### Looking for a target density among crystals of space group Pmmm that contain platinum

Take 11 crystals of space group Pmmm that contain platinum. We're looking for a density of 12.1 g/cm³, to within 0.2 g/cm³. We compute one candidate at a time, with PET-OMat-S in UPET. We don't have to calculate the mean atomic mass. It's already known for every candidate:

| candidate | mean atomic mass (u) |
|---|---|
| Pd3Pt3Si2 | 120 |
| Mn2FeNi12Pt | 67 |
| Ni5Pt | 81 |
| Mn2Ni5Pt | 75 |
| Mn2Zn4FePt | 78 |
| Fe3Pd4Pt | 99 |
| FeNiPt2 | 126 |
| Mn3Ni7PdPt | 73 |
| AlAgPtRh | 108 |
| MnFeCoPt | 91 |
| AlCuAgPt | 98 |

Earlier results for crystals of space group Pmmm that contain platinum show a pattern. Those with a higher mean atomic mass mostly have a higher density. We use that to pick the next candidate.

1. We start with MnFeCoPt. Its density comes out at 13.1 g/cm³.
2. Above target. Next is Mn2Zn4FePt, whose mean atomic mass is lower, at 78 u. We get 9.3 g/cm³.
3. Draw a straight line through the last two results. Target at a mean atomic mass of about 88 u. So we take Ni5Pt, whose mean atomic mass is 81 u. That gives 11.6 g/cm³.

So the search ends without a match. From what we have seen, and from the rule we used, the right crystal would have its mean atomic mass between 81 u and 91 u. No remaining candidate has that. The closest was Ni5Pt, with 11.6 g/cm³.